## The in-plane stress of PdRuGe2 (Pmn2_1) as a function of biaxial strain in the (100) plane: work so far

At which biaxial strain in the (100) plane does PdRuGe2 (Pmn2_1) reach an in-plane stress of 4.37 GPa, within 0.50 GPa? We settle this with r2SCAN calculations done in VASP. The calculations can be done at -1.5, -0.75, +0.75 and +1.5 % and at no other settings.

Our first calculation was done at -0.75 %. It gives -2.41 GPa. Our current value was too low. Physics helps here: more stretching needs more tensile stress. That fixes the side of the next setting, +0.75 %, and the run there gave 2.33 GPa. The last two runs define a straight line that crosses the target at about +1.40 %. At +1.5 %, the closest setting we can use, the result is 4.58 GPa. That meets the target of 4.37 GPa within the tolerance, which ends the search after three runs.